Matching a set maximum zone-centre phonon frequency without LO shift within crystals that contain cadmium

The target is a maximum zone-centre phonon frequency without LO shift of 418 cm⁻¹, with a tolerance of 20 cm⁻¹, among 12 crystals that contain cadmium. Each candidate is calculated in turn with SevenNet-l3i5 in SevenNet 0.13.0.

Listed below is the bulk modulus of the candidates, as found in earlier calculations.

```
candidate,bulk modulus (GPa)
Mg3Zn2CdO6 (P3m1),113
Cd2HgSeS2 (P3m1),50
Cd2HgO3 (Cm),82
MgCd2Se2S (I-4m2),48
AlInCd3O6 (R3m),127
Sr2Cd5Co5 (P-6m2),57
Mg2ZnCdO4 (P4mm),129
Cd5SeS4 (C2/m),68
MgZn2CdS4 (Amm2),54
CdAl2O4 (Imma),187
ZnCdW2O8 (P2),114
Cd2Hg2SeS3 (Cm),50
```

The choice of candidates follows a pattern seen in earlier results for crystals that contain cadmium: a higher bulk modulus mostly comes with a higher maximum zone-centre phonon frequency without LO shift.

A first calculation for MgZn2CdS4 yields a maximum zone-centre phonon frequency without LO shift of 344 cm⁻¹. With the result too low, Cd5SeS4 follows, having a higher bulk modulus of 68 GPa. It gives 249 cm⁻¹. The result for Cd5SeS4 moved away from the target, against the rule of thumb, so bulk modulus is not all that counts. The search goes on. Since the value is below the target, a candidate with a higher bulk modulus is chosen: Mg3Zn2CdO6, at 113 GPa. Its result is 587 cm⁻¹. By a linear estimate from the last two results, the target corresponds to a bulk modulus of about 90 GPa. Among those left, Cd2HgO3 is nearest with 82 GPa. It gives 427 cm⁻¹. The search ends here, since this crystal meets the target of 418 cm⁻¹.